We want the pressure at which NbNiSi2Ge2 (C2) has a lattice parameter a of 4.621 Å, give or take 0.008 Å. To find it we run PET-OMAD-S calculations with UPET. What we have to work with is a fixed set of settings, namely 0, 5, 10 and 20 GPa.

Our opening run at 0 GPa yields 4.719 Å.

The value so far is too high, and since pressure usually shortens the lattice parameters, the next setting to try is 10 GPa, which gives 4.625 Å. That is within the tolerance of the target, so the search stops here.